To find a crystal among 13 zinc vacancies with a defect formation energy of 2.4 eV, within 0.1 eV, the candidates were calculated one by one with PBEsol, using VASP.

The table below lists the outward shift of the neighbours of the candidates, as obtained in earlier calculations.

```
candidate   crystal structure                                                                              defect  mean outward shift of neighbours (Å)
ZnCu2GeS4               I-42m                                                        Zn vacancy, cell of 31 atoms                                 −0.14
ZnTl2GeSe4              I-42m                                                        Zn vacancy, cell of 31 atoms                                  0.23
HfZn2             cubic Laves                                                        Zn vacancy, cell of 23 atoms                                 −0.07
ZnTe              zinc blende                                                        Zn vacancy, cell of 31 atoms                                 −0.21
ZnSiO3                    R32                                                        Zn vacancy, cell of 39 atoms                                  0.04
Li4Zn4As3P              P-43m                                                        Zn vacancy, cell of 23 atoms                                  0.02
MgZn3Te4                I-42m                                          Zn vacancy (site 2 of 2), cell of 31 atoms                                 −0.19
MgZn3S4                  P3m1                                          Zn vacancy (site 1 of 3), cell of 31 atoms                                 −0.01
MgZn4O5                   R3m                                          Zn vacancy (site 2 of 4), cell of 29 atoms                                  0.22
ZnCr2O4                spinel                                                        Zn vacancy, cell of 27 atoms                                  0.13
MgZnSe2                  P3m1              Zn vacancy, −0.8% biaxial strain in the (0001) plane, cell of 35 atoms                                 −0.06
Zn3CdSeS3                P3m1  Zn vacancy (next to 4 S), +3% biaxial strain in the (0001) plane, cell of 31 atoms                                  0.02
Ca2ZnN2                I4/mmm                                                        Zn vacancy, cell of 24 atoms                                  0.20
```

Earlier results for zinc vacancies showed that those with a larger outward shift of the neighbours mostly had a higher defect formation energy, and this guided the choice of candidates.

The first candidate was the Zn vacancy in Ca2ZnN2, whose defect formation energy came out as 3.7 eV. This was too high, so a crystal with a smaller outward shift of the neighbours was tried next: the Zn vacancy in ZnSiO3, with an outward shift of the neighbours of 0.04 Å. It gave 4.5 eV. For the Zn vacancy in ZnSiO3 the result went the wrong way, which showed that the outward shift of the neighbours alone did not determine the outcome. The search was nevertheless continued. Since the result was too high, the next candidate was chosen with a smaller outward shift of the neighbours. This was the Zn vacancy in MgZn3Te4 (−0.19 Å), which gave 2.4 eV. This crystal met the target within the tolerance, which concluded the search after three runs.